The target is a lattice parameter a of 3.372 Å for TiS2 (single layer), within 0.007 Å. The setting to vary is share of S replaced by Se. Each run uses SevenNet-0 in SevenNet 0.13.0. The settings at which a calculation may be performed are restricted to 0, 25, 50, 75 and 100 %.

The first run is at 75 %. It gives 3.449 Å. The value is too high. With one run, the direction is open. A second run at 50 % yields 3.406 Å. The last two runs give a straight line. That line hits the target at roughly 30 %. So the next run is at 25 %. It yields 3.376 Å. The value is close enough to the target. No further runs are needed.